Using MACE and MACE-MPA-0+D3(BJ), the formation energy is calculated for candidates from a set of 13 crystals of space group R3m, one at a time, until a value within 0.030 eV/atom of -0.409 eV/atom is found. The candidates and their volume per atom, as obtained in earlier calculations:

\begin{tabular}{lr}
\hline
candidate & volume per atom (Å³) \\
\hline
AgBiPI & 26.1 \\
InBiSe3 & 26.7 \\
SnPbAsP & 31.9 \\
ZnGa2S4 & 19.9 \\
ScSb3Te5S & 29.2 \\
Al3In2As3P2 & 23.7 \\
Al2AsP & 21.4 \\
KNbS3 & 23.2 \\
In5SbAs2P2 & 28.6 \\
CsBrO3 & 20.9 \\
InCdSbS & 30.0 \\
Ga2AsP & 21.5 \\
In2AsP & 27.2 \\
\hline
\end{tabular}

For crystals of space group R3m, earlier results indicate that volume per atom and formation energy mostly rise together: a larger volume per atom goes with a higher formation energy. This relation is used to select candidates.

Candidate 1: Al2AsP. Calculated formation energy: -0.497 eV/atom. Below target. Selecting a larger volume per atom: KNbS3, volume per atom 23.2 Å³, result -1.057 eV/atom. The outcome for KNbS3 does not follow the rule of thumb, so volume per atom cannot be the only relevant quantity. The search continues with the remaining candidates. Since the value falls short of the target, the search moves to a larger volume per atom. InCdSbS, at 30.0 Å³, gives -0.316 eV/atom. Joining the last two results by a straight line gives a volume per atom of about 29.1 Å³ for the target. The closest candidate left is ScSb3Te5S, at 29.2 Å³, which yields -0.427 eV/atom. This crystal is the one sought, and the search ends.